Which of the crystals of space group R3c that contain selenium meets a target band gap

The task is to find which of 8 crystals of space group R3c that contain selenium has a band gap of 0.972 eV, to within 0.040 eV. Calculations with r2SCAN in VASP give the band gap of one candidate at a time.

Earlier calculations supply the volume per atom for all candidates, and the table below lists them.

```
candidate  volume per atom (Å³)
Au3AsSe3                   24.3
K3NbSe4                    32.6
Cu3AsSe3                   19.3
LiTaSe3                    22.1
K3SbSe4                    32.7
Ag3SeNO3                   14.9
Ag3AsSe3                   23.9
Na3AsSe3                   25.0
```

The choice follows a trend from earlier results for crystals of space group R3c that contain selenium: those with a larger volume per atom mostly have a larger band gap.

We begin with K3NbSe4 and obtain 2.042 eV. The value lies above the target, and LiTaSe3, with a smaller volume per atom of 22.1 Å³, comes next. The calculation yields 0.990 eV. This meets the target of 0.972 eV, so this crystal is the one sought.